# Looking through crystals that contain palladium for a given mean nearest-neighbour distance

Among 8 crystals that contain palladium, I searched for one with a mean nearest-neighbour distance of 2.52 Å, to within 0.01 Å, calculating candidates one by one with MEAM in LAMMPS 22 Jul 2025.

I already have the mean atomic mass for all candidates, as follows.

| candidate | structure | mean atomic mass (u) |
|---|---|---|
| Ni5Pd3 | I4/mmm | 76.59 |
| NiPd | CsCl type | 82.56 |
| CuPd3 | I4/mmm | 95.70 |
| Co3Pd2 | R-3m | 77.93 |
| NiPd3 | Cu3Au type | 94.49 |
| Ni6Pd | Immm | 65.51 |
| FePd | P4/mmm | 81.13 |
| Ti2Pd3 | Cmcm | 83.00 |

The choice is guided by earlier results for crystals that contain palladium, where a higher mean atomic mass has mostly come with a larger mean nearest-neighbour distance.

The first candidate is NiPd3, and its mean nearest-neighbour distance comes out as 2.70 Å.

Too high, so I move to a lower mean atomic mass and pick Ni5Pd3 (76.59 u). The result is 2.61 Å.

That is too high, so I take a crystal with a lower mean atomic mass: Ni6Pd, with 65.51 u. It gives 2.48 Å.

After three runs, I have not found a suitable crystal. The results and the search rule place the wanted mean atomic mass between 65.51 u and 76.59 u, and no remaining candidate lies there. Ni6Pd came closest, with 2.48 Å.